# Tuning the band gap of YAlO3 (R-3c) by strain along [0001] under uniaxial stress

This search varies the strain along [0001] under uniaxial stress for YAlO3 (R-3c). The target is a band gap of 4.77 eV, give or take 0.01 eV. The calculations use PBE in GPAW 26.7.0. Calculations can be done for -3.6, -2.4, -1.2 and 0 % and for no other setting.

A run at 0 % comes first. It gives 5.08 eV. The first run at an extreme setting gave a value that was too high. This leaves settings on one side only. We therefore try −1.2 %. The result is 5.01 eV. The last change was in the right direction. It was too small, so −2.4 % comes next. It yields 4.91 eV. A linear estimate from the last two runs points to about −4.1 %. We run at −3.6 %, the closest setting available. The result is 4.78 eV. The result lies within the tolerance. No further runs are needed.